### Identifying, among films that contain titanium, a crystal with a given ionisation energy

To find which of 11 films that contain titanium reaches an ionisation energy of 6.2 eV to within 0.1 eV, candidates were calculated in turn using PBEsol as implemented in VASP. The table below lists the candidates together with their mean nearest-neighbour distance, taken from earlier calculations.

```json
[
  {"candidate": "Ti2SnBrN3(110)", "crystal structure": "P4/mmm", "film": "4.3 Å", "mean nearest-neighbour distance (Å)": 2.09},
  {"candidate": "CaTiO3(100)", "crystal structure": "Pnma", "film": "5.4 Å", "mean nearest-neighbour distance (Å)": 1.93},
  {"candidate": "Sr2TiSnO6(100)", "crystal structure": "I4/m", "film": "5.6 Å", "mean nearest-neighbour distance (Å)": 2.01},
  {"candidate": "TiRuTe(110)", "crystal structure": "half-Heusler", "film": "8.6 Å", "mean nearest-neighbour distance (Å)": 2.50},
  {"candidate": "Ti2Rh2AsP(110)", "crystal structure": "–", "film": "8 Å, P at the surface", "mean nearest-neighbour distance (Å)": 2.42},
  {"candidate": "TiSiO4(110)", "crystal structure": "Imm2", "film": "4.9 Å", "mean nearest-neighbour distance (Å)": 1.66},
  {"candidate": "TiZnO3(0001)", "crystal structure": "R-3", "film": "4.6 Å", "mean nearest-neighbour distance (Å)": 1.88},
  {"candidate": "TiCoBi(110)", "crystal structure": "half-Heusler", "film": "10.5 Å", "mean nearest-neighbour distance (Å)": 2.46},
  {"candidate": "RbTiPBr2(11-20)", "crystal structure": "P-6m2", "film": "8.4 Å", "mean nearest-neighbour distance (Å)": 2.63},
  {"candidate": "Ti2N2O(010)", "crystal structure": "Cmc2_1", "film": "6.0 Å", "mean nearest-neighbour distance (Å)": 1.80},
  {"candidate": "ZrTiO4(100)", "crystal structure": "Pmma", "film": "7.8 Å", "mean nearest-neighbour distance (Å)": 1.92}
]
```

Among films that contain titanium, a larger mean nearest-neighbour distance has in earlier results mostly gone with a lower ionisation energy, which served as a guide in choosing the next candidate.

For Ti2N2O(010), the first crystal calculated, the ionisation energy is 4.8 eV. Too low a value calls for a smaller mean nearest-neighbour distance, so TiSiO4(110), with 1.66 Å, follows and gives 6.2 eV. This crystal is therefore the one that was sought, and the search ended there.